# Finding a given effective electron mass within crystals of space group R3 that contain oxygen

Target: an effective electron mass of 0.185 mₑ, within 0.010 mₑ. Candidates: 8 crystals of space group R3 that contain oxygen. Method: PBE+D3 in CP2K, one candidate per run. The table lists the band gap for each candidate, taken from earlier calculations.

| candidate | band gap (eV) |
|---|---|
| Ba3Mg2CdB3O9F3 | 3.5 |
| Al2GaInO6 | 2.9 |
| MgZnSn2O6 | 1.7 |
| Ba3CaMg2B3O9F3 | 4.0 |
| AlGa2InO6 | 2.4 |
| AlIn3O6 | 1.5 |
| AlGa3O6 | 3.0 |
| ZnCdSn2O6 | 0.9 |

Within crystals of space group R3 that contain oxygen, earlier results indicate that the effective electron mass is mostly larger where the band gap is larger. This guides which candidate comes next. The first candidate is Ba3Mg2CdB3O9F3, with an effective electron mass of 0.531 mₑ. Since the result lies above the target, ZnCdSn2O6 comes next, with a smaller band gap of 0.9 eV. Its value is 0.150 mₑ. Too low, so the search moves to a larger band gap and takes MgZnSn2O6 (1.7 eV), which yields 0.214 mₑ. By a linear estimate from the last two results, the target lies near a band gap of 1.3 eV. The closest candidate left is AlIn3O6 (1.5 eV), which yields 0.191 mₑ. This crystal fits the target, and no further candidates are needed.